At which biaxial strain in the (001) plane does the mean nearest-neighbour distance of Ge (diamond) reach 2.4376 Å, within 0.0020 Å? Calculations with Tersoff in LAMMPS answer this. Values are available at -2, -1, 0, +1 and +2 %. Other settings have no entries.

The first run, at 0 %, gives 2.4494 Å. The value so far is too high. Since stretching a crystal usually moves its atoms apart, the next run uses -2 %. It gives 2.4279 Å. By a straight line through the last two points, the target lies at about -1.1 %. Nearest setting: -1 %. Result: 2.4385 Å. This matches the target of 2.4376 Å within the tolerance. The search stops after three runs.